I searched 11 crystals that contain bismuth for a formation energy of -0.5517 eV/atom within 0.0500 eV/atom. The formation energy of each candidate was computed individually with PBE+D3(BJ) in VASP. I list below the mean nearest-neighbour distance of the candidates, as known from earlier calculations.

| candidate | mean nearest-neighbour distance (Å) |
|---|---|
| Bi4SbAs3Te6Se6 (Pm) | 2.89 |
| AgBiAsI (R3m) | 2.88 |
| AuBiCl4 (C2/m) | 2.70 |
| Nb2PbBi2O9 (I4/mmm) | 2.11 |
| Bi4BrCl3O4 (Amm2) | 2.58 |
| Y2Bi2Te3Se3 (Cm) | 2.92 |
| InBi3Te3 (R3m) | 3.10 |
| Bi3SbTe3Se3 (Pm) | 2.94 |
| BiSbSe2I2 (P2_1/m) | 2.87 |
| InBiSb2Te6 (Cm) | 3.00 |
| HgBiO2 (R-3m) | 2.31 |

Earlier results show a tendency among crystals that contain bismuth: a larger mean nearest-neighbour distance mostly goes with a higher formation energy. This served as a guide for the choice.

A first calculation for InBiSb2Te6 gave -0.1785 eV/atom. This is too high, so I turned to a crystal with a smaller mean nearest-neighbour distance: AgBiAsI, whose mean nearest-neighbour distance is 2.88 Å. It gave -0.1704 eV/atom. Contrary to the rule, AgBiAsI took the value further from the target, which shows that the mean nearest-neighbour distance alone does not decide. As the result was above the target, the next candidate needed a smaller mean nearest-neighbour distance. AuBiCl4, with 2.70 Å, gave -0.6510 eV/atom. The value was too low. BiSbSe2I2 has a larger mean nearest-neighbour distance (2.87 Å) and gave -0.5264 eV/atom. This crystal is the one that was sought, and the search ended after four runs.